To find the biaxial strain in the (110) plane at which Li2O (antifluorite) has a band gap of 4.50 eV, within 0.01 eV, a series of WC calculations was run in GPAW. Only the settings 0, +1.2, +2.4 and +3.6 % were available for the runs.

Starting from +2.4 %, the first result is 4.65 eV. As the result is too high and the direction of change is not yet known, we try +1.2 % next and obtain 4.72 eV. The last step went the wrong way, so the next run is at +3.6 %, on the other side. It gives 4.50 eV. The result lies within the tolerance, and the search is complete after three runs.